Search of crystals of space group P3m1 for a target bulk modulus

Candidates: 8 crystals of space group P3m1. The bulk modulus of each is calculated in turn with PET-OMat-S in UPET 0.3.1 until one reaches 58 GPa within 5 GPa.

Mean nearest-neighbour distance for each candidate, from earlier calculations:

| candidate | mean nearest-neighbour distance (Å) |
|---|---|
| Al2In4Sb3N3 | 2.34 |
| ScInPN | 2.28 |
| Si7PbC8 | 1.91 |
| MnFe2Co7 | 2.46 |
| Si7GeC8 | 1.90 |
| Si7SnC8 | 1.91 |
| Mg3HgSeS3 | 2.50 |
| Al2InAs3 | 2.51 |

The choice of candidate follows a trend seen in earlier results for crystals of space group P3m1. There, a larger mean nearest-neighbour distance mostly comes with a lower bulk modulus.

Si7PbC8 is calculated first. Its bulk modulus is 182 GPa. Since the value exceeds the target, MnFe2Co7 is chosen next for its larger mean nearest-neighbour distance of 2.46 Å. Result: 79 GPa. To bring the value down, a crystal with a larger mean nearest-neighbour distance is taken: Al2InAs3, at 2.51 Å. Its result is 59 GPa. The target of 58 GPa is met by this crystal, and the search stops here.